BiSbS3 (R3m): setting the mean nearest-neighbour distance by means of share of S replaced by Se

The aim is to find the share of S replaced by Se at which the mean nearest-neighbour distance of BiSbS3 (R3m) reaches 2.787 Å, within 0.006 Å. This is determined by calculations with PBE+D3(BJ) in the unnamed plane-wave code. Calculations are available only at the following settings: 0, 33.3, 66.7 and 100 %.

At 100 %, the starting point, the calculation returns 2.865 Å.
With the first run placed at the limit of the range and its value above the target, the choice of direction is fixed. The workflow proceeds to 66.7 %, for which the result is 2.811 Å.
The direction of the last step was correct, though the target was not yet reached. A run at 0 %, further along, yields 2.737 Å.
On a linear estimate from the last two runs, the target lies near 45 %. The closest setting available is 33.3 %, and the result there is 2.790 Å.
As this lies within the tolerance, the search terminates here.